Searching crystals of space group P6_3/mmc for a target band gap

The question is which of 10 crystals of space group P6_3/mmc has a band gap of 3.33 eV, within 0.10 eV. We calculate the band gap for one candidate at a time, with revPBE in GPAW. Before these calculations, all structures were relaxed with PBE.

For every candidate, the mean atomic mass is known beforehand. It is given in the following table.

| candidate | mean atomic mass (u) |
|---|---|
| Ni2Ge | 63.34 |
| YScO3 | 36.37 |
| Hf3Al3C5 | 61.50 |
| C | 12.01 |
| Hf4AlN3 | 97.87 |
| CaClF | 31.51 |
| CuS | 47.80 |
| RbNiCl3 | 50.10 |
| NaNbO2 | 36.97 |
| RbNiI3 | 104.97 |

Previous results for crystals of space group P6_3/mmc suggest a rule we can use here: a higher mean atomic mass mostly comes with a smaller band gap. We pick candidates accordingly. For CaClF, the first candidate, the band gap is 5.71 eV. That is too high, so a crystal with a higher mean atomic mass is next: Hf3Al3C5, with a mean atomic mass of 61.50 u. It gives 0.00 eV. A straight line through the two latest points gives a mean atomic mass of about 44.01 u. The nearest candidate left is CuS (47.80 u), which gives 0.00 eV. The result is below the target. We therefore choose a candidate with a lower mean atomic mass, namely YScO3 (36.37 u), and obtain 3.32 eV. Hence this crystal is the one we set out to find, and the search ends.